The task is to find the biaxial strain in the (001) plane that gives GeBiSbTe4 (C2/m) a volume per atom of 31.8 Å³ within 0.1 Å³. Each run is a PBE calculation in VASP. We can run the calculations at -2, -1, 0, +1 and +2 % and at no other setting.

The first run, at 0 %, gives 31.4 Å³. So far the value is too low. The next setting follows from the fact that stretching a crystal usually gives it more volume, which points to +1 %. Its result is 31.7 Å³. That result is within the tolerance of the target, which ends the search.